## Target Young's modulus within a set of crystals of two elements

Using PET-OMat-S in UPET 0.3.1, we calculate the Young's modulus of 13 crystals of two elements one by one until one reaches 56.70 GPa within 6.00 GPa. The volume per atom of each candidate is known from earlier calculations:

| candidate | volume per atom (Å³) |
|---|---|
| NbW5 (Cmmm) | 16.47 |
| CoCu (R-3m) | 11.31 |
| Al3Rh (P-6m2) | 15.54 |
| Ni5Te8 (P-3m1) | 21.58 |
| FeAs4 (C2/c) | 18.51 |
| Al6In (C2/m) | 18.24 |
| Tl3Ru (P4_2/mnm) | 25.04 |
| LaAl (CsCl type) | 27.48 |
| La7Sc (P-6m2) | 35.76 |
| VCo2 (CdI2 type) | 11.44 |
| Si3Sb4 (P-43m) | 28.64 |
| FePd3 (Cu3Au type) | 14.69 |
| Si5C (Imm2) | 16.49 |

For crystals of two elements, earlier results link a larger volume per atom mostly to a lower Young's modulus. The next candidate is chosen accordingly. La7Sc comes first and gives 22.34 GPa. This is too low, so next is a crystal with a smaller volume per atom: Si3Sb4, with 28.64 Å³. It gives 60.39 GPa. With the target, 56.70 GPa, met, this is the crystal sought. The search ends after two runs.